The candidates are 13 crystals of space group R-3m, and the target is a volume per atom of 30.0 Å³, within 0.5 Å³. Calculations with PBE+D3(BJ) in Quantum ESPRESSO treat them one at a time. For all candidates, the mean atomic mass is available beforehand:

| candidate | mean atomic mass (u) |
|---|---|
| Sb2Te3 | 125.3 |
| Ca2N | 31.4 |
| In3Te4 | 122.1 |
| Bi2Te3 | 160.2 |
| Bi2S3 | 102.8 |
| Bi2Se3 | 131.0 |
| ZnCl2 | 45.4 |
| Sb2Se3 | 96.1 |
| CdCl2 | 61.1 |
| LiAlO2 | 16.5 |
| Bi8Te9 | 165.9 |
| Bi4Se3 | 153.3 |
| Sb2S3 | 67.9 |

Earlier results show a trend among crystals of space group R-3m: the mean atomic mass and the volume per atom mostly rise together, so a higher mean atomic mass points to a larger volume per atom. The candidates are chosen accordingly.

LiAlO2 comes first and gives 8.0 Å³.

The value is too low, which points to a higher mean atomic mass. The next candidate, Bi8Te9 at 165.9 u, gives 33.5 Å³.

A straight line through the last two results puts the target at a mean atomic mass of about 145.4 u. Of the remaining candidates, Bi4Se3 comes nearest with 153.3 u and gives 29.7 Å³.

This is the crystal sought, and the search ends.